## Which of the crystals that contain gallium has the desired formation energy?

Here, 10 crystals that contain gallium are candidates for a formation energy of -0.25 eV/atom, with a tolerance of 0.01 eV/atom. Their formation energies are calculated singly with LDA, run in CP2K, until one fits.

The table below lists the candidates together with their volume per atom, as obtained in earlier calculations.

```
candidate     structure  volume per atom (Å³)
Ga3BSb2N2            Pm                  16.3
Ga3In2As5           R3m                  24.4
Ga2In2Sb3P        P-42m                  28.4
Ga5Sb3As2          Imm2                  25.5
GaSb             P4/nmm                  22.5
Cr3GaB4            Pmmm                   8.3
Ga3P2N             P3m1                  16.8
Ga2In2BiSbP2       P3m1                  26.9
GaSb11               Cm                  28.5
GaInSb2            C222                  24.5
```

Among crystals that contain gallium, previous calculations indicate that a larger volume per atom usually goes with a higher formation energy. This trend informs which candidate to examine next.

The first candidate is Cr3GaB4, whose formation energy comes out as -0.41 eV/atom. The result falls short of the target, and the search turns to a larger volume per atom. The choice is Ga3BSb2N2, at 16.3 Å³, which yields -0.25 eV/atom. That matches the target of -0.25 eV/atom, so this crystal is the one being looked for.